### Finding a crystal with a wanted minimum direct gap among crystals of four elements

This search goes through 12 crystals of four elements looking for a minimum direct gap of 3.70 eV within 0.10 eV. The minimum direct gap of each candidate comes from a separate LDA calculation in SIESTA 5.4.2. Before these calculations, the crystal structures had been relaxed with r2SCAN. Each candidate's mean atomic mass is available from the outset and is listed below.

```
candidate,mean atomic mass (u)
ScTaSn2O6 (P4/mmm),56
CaTa2Bi2O9 (I4/mmm),69
AlGa2InAs4 (P-4m2),73
Sr2HfSnO6 (P4/mmm),57
GaIn3Te2Se2 (C2),103
ZrHf2SiO8 (P-42m),50
Zr2HfPb3S9 (P3m1),85
Sc2TaNbO8 (P2),41
ZrHfTi2O8 (P422),41
AlGaInP3 (P6_3mc),51
SrCa3Zn2N4 (Amm2),39
Na2MgSiO4 (C222_1),20
```

In earlier results for crystals of four elements, the minimum direct gap was mostly smaller where the mean atomic mass was higher. We use that to pick the next candidate.

First up is ZrHfTi2O8. The calculation gives a minimum direct gap of 2.92 eV. Too low, so we pick a candidate with a lower mean atomic mass. Na2MgSiO4 has 20 u and gives 3.66 eV. Since the value is within the tolerance, this is the crystal the search was meant to find.